**A wanted minimum direct gap among crystals that contain niobium**

The question is which of 11 crystals that contain niobium comes within 0.08 eV of a minimum direct gap of 2.21 eV. Calculations with PBE in CP2K 2026.2 check one candidate at a time. All structures were relaxed with PBE+D3(BJ) before these calculations.

The following list shows the mean atomic mass, known for all candidates.

| candidate | structure | mean atomic mass (u) |
|---|---|---|
| NaNbCl6 | P2_1/c | 41.1 |
| NbSbCl8 | Cmmm | 49.8 |
| NbIBrO | C2 | 78.9 |
| NbBiC2 | R3m | 81.5 |
| TaNbH2O6 | R3 | 37.2 |
| Nb2O5 | P2_1/m | 38.0 |
| NaNbSb2O6 | P4mm | 45.5 |
| LiNbSb2O6 | P4mm | 43.9 |
| KNbSb2O6 | P4mm | 47.2 |
| Nb2O5 | C2/m | 38.0 |
| Nb2O5 | C2/c | 38.0 |

For crystals that contain niobium, earlier results link a higher mean atomic mass to a smaller minimum direct gap in most cases. The search uses this to pick candidates.

1. We start with NbBiC2. Its minimum direct gap comes out as 0.89 eV.
2. The result falls short of the target. We move to a lower mean atomic mass and pick NbSbCl8 (49.8 u), which gives 0.88 eV.
3. The result for NbSbCl8 breaks the expected trend and moves away from the target, so more than the mean atomic mass counts. Since the value is too low, we choose TaNbH2O6, whose mean atomic mass is lower at 37.2 u. Its result is 2.87 eV.
4. A linear estimate points to a mean atomic mass of roughly 41.4 u. The closest remaining candidate is NaNbCl6, with 41.1 u. It yields 2.20 eV.

This crystal is the one the search looks for, and the search ends after four runs.